To find the pressure at which Zn2PH (P-6m2) has a density of 4.53 g/cm³ (within 0.02 g/cm³), calculations were run with PET-MAD-S 1.6 using UPET. Calculations exist at 0, 2, 4 and 6 GPa. Settings in between were not run.

Starting at 0 GPa, the calculation gives 4.21 g/cm³. The current value is too low, and pressure raises the density. The search therefore moves to 4 GPa, which gives 4.43 g/cm³.

From a straight line through the last two points, the target lies at about 5.8 GPa. The run at 6 GPa, which is closest to that, gives 4.53 g/cm³. That lies close enough to the target of 4.53 g/cm³, so no further runs are needed.

The table below lists all of the runs described above, in the order in which they were made.

```
pressure (GPa),density (g/cm³)
0,4.21
4,4.43
6,4.53
```